Determination of the pressure that gives PbTe (rock salt) the required Grüneisen parameter

The pressure is varied until the Grüneisen parameter of PbTe (rock salt) equals 1.842 to within 0.020. Each run is a calculation with PBEsol in VASP 6.6.1. Calculations are available only at the following settings: 0, 1, 2 and 3 GPa.

The first run, at 0 GPa, gives 1.995. With the first run placed at the limit of the range and its value above the target, the choice of direction is fixed. The workflow proceeds to 1 GPa, for which the result is 1.847. The deviation from 1.842 is within the tolerance. The search is therefore complete after two runs.